For ZrTi3Si3Ge (Pm), we look for the biaxial strain in the (001) plane that gives a volume per atom of 15.636 Å³ within 0.050 Å³. The volume per atom is calculated with PET-OMat-S, using UPET 0.3.1. Runs can be done at -4.5, -3, -1.5 and 0 %, and at no other setting.

At -1.5 %, the first run gives 15.768 Å³. The next run uses -3 % and gives 15.536 Å³. This choice follows from two facts: the value so far is too high, and stretching a crystal usually gives it more volume. The target of 15.636 Å³ lies between the results of -3 % and -1.5 %. These two settings are neighbours, so there is nothing left to try between them, and neither result is within the tolerance. The closer result belongs to -3 %, at 15.536 Å³. By linear interpolation, the target would be reached at about -2.4 %.